We wish to determine the pressure for which Ga2Cu2Se3S (C2) has a minimum direct gap of 0.83 eV, allowing a tolerance of 0.01 eV. Each trial is a calculation with r2SCAN+rVV10, carried out in the unnamed plane-wave code. Runs may be carried out at 0, 1, 2, 3 and 4 GPa, and at no other settings.

We begin at 0 GPa, which yields 0.77 eV. The first run was placed at one end of the range of settings, and its result came out too low. Only settings on one side are left to try, so the search moves to 2 GPa, which gives 0.89 eV. Drawing a straight line through the two most recent points, we expect the target at roughly 1.0 GPa. The closest setting we can use is 1 GPa. It gives 0.83 eV. The result therefore meets the target within the tolerance. In total, three runs were needed.